I wanted to find the pressure at which the lattice parameter c of InAlSb2 (P-4m2) reaches 6.24 Å, within 0.01 Å, using r2SCAN+D3(BJ) calculations in GPAW 26.7.0. Calculations can be carried out at 0, 2, 4 and 8 GPa and at no other setting.

The first run, at 0 GPa, gave 6.32 Å. At this point the result is too high. I know that pressure usually shortens the lattice parameters, so the next setting to try is 4 GPa. It gave 6.17 Å.

The linear estimate from the two latest runs is 2.1 GPa. Taking the nearest setting, 2 GPa, I obtained 6.24 Å. The result lies within the tolerance of the target, so no further runs are needed.